**The pressure that gives Al4Sb2AsP (Pmm2) a chosen lattice parameter b**

At what pressure does the lattice parameter b of Al4Sb2AsP (Pmm2) come to 8.00 Å, within a tolerance of 0.01 Å? Calculations with PET-MAD-S 1.6 in UPET 0.3.1 are used to find out. Calculations for this entry are available only at 0, 2, 4 and 8 GPa.

At 0 GPa, the starting point, the calculation yields 8.29 Å.

The value so far is too high, and since pressure usually shortens the lattice parameters, the next setting to try is 2 GPa, which gives 8.21 Å.

A linear estimate from the last two results puts the target near 7.3 GPa, so the next run is at 8 GPa, the closest setting available, and gives 8.00 Å.

This meets the target of 8.00 Å within the tolerance, and the search is complete.